The aim is to find the strain along [100] under uniaxial stress for which Al3NiRu2 (Pmmm) has a mean nearest-neighbour distance of 2.5194 Å, to within 0.0004 Å. Calculations with r2SCAN+rVV10, carried out in the unnamed plane-wave code, serve this purpose. Results can be obtained at 0, +0.75, +1.5 and +2.25 %, and at no other settings.

The search begins at 0 %, where the result is 2.5143 Å.

The result so far is too low. The relation that stretching a crystal usually moves its atoms apart determines the side on which the search continues, and the calculation at +1.5 % yields 2.5196 Å. This agrees with the target within the tolerance, so no further calculation is required.